The minimum direct gap of AlGaAsP (Pmm2) was calculated with Quantum ESPRESSO 7.5 at the PBEsol level for several values of the biaxial strain in the (001) plane, until a value of 1.42 eV was reached within 0.01 eV. The available settings are restricted to -3, -2, -1 and 0 %.

A value of 1.33 eV resulted from the initial run at 0 %. The first run was performed at an end of the range of settings and fell short of the target. The remaining candidates therefore lay on one side only, and the calculation was repeated with -1 %, giving 1.36 eV. The target is reached at about -3.0 % according to a straight line through the last two results. At -3 %, the closest available setting, 1.42 eV was found. The deviation from the target of 1.42 eV is smaller than the tolerance, and the search was stopped at this point.

The table below gives all of the preceding runs, arranged in the order of their execution.

```
strain (%),minimum direct gap (eV)
0,1.33
-1,1.36
-3,1.42
```